Finding the strain along [110] under uniaxial stress that gives Mn3PtO (P-4m2) a chosen volume per atom

Here the strain along [110] under uniaxial stress serves as the setting to be tuned. The goal is a volume per atom of 13.50 Å³ for Mn3PtO (P-4m2), within 0.01 Å³, as calculated with r2SCAN in VASP. The search is restricted to -0.8, 0, +0.8 and +1.6 %, since runs are possible at these settings alone.

The initial setting is 0 %. It gives 13.45 Å³. The value obtained so far was too low. It is known that stretching a crystal usually gives it more volume. The next run therefore used +1.6 %, on the side this points to. It gave 13.54 Å³.

A linear estimate puts the target at roughly +0.89 %. The nearest setting, +0.8 %, gives 13.50 Å³. The result meets the target of 13.50 Å³ within the tolerance. No further run is needed, and the search ends after three runs.